Biaxial strain in the (001) plane needed for a chosen maximum zone-centre phonon frequency without LO shift in LaInCu2O4 (C2/m)

At which biaxial strain in the (001) plane does the maximum zone-centre phonon frequency without LO shift of LaInCu2O4 (C2/m) reach 600 cm⁻¹, within 2 cm⁻¹? We answer this with PBE calculations in the unnamed plane-wave code. The search is limited to -2, -1, 0, +1 and +2 %. Runs at other settings are not possible.

The first run, at +1 %, gives 613 cm⁻¹. The result is above the target. A single run cannot tell the direction, so the next one is at 0 %. It gives 624 cm⁻¹.

The linear estimate is about +2.2 %. We use +2 %, the nearest setting, and obtain 601 cm⁻¹. The result meets the tolerance. We stop here.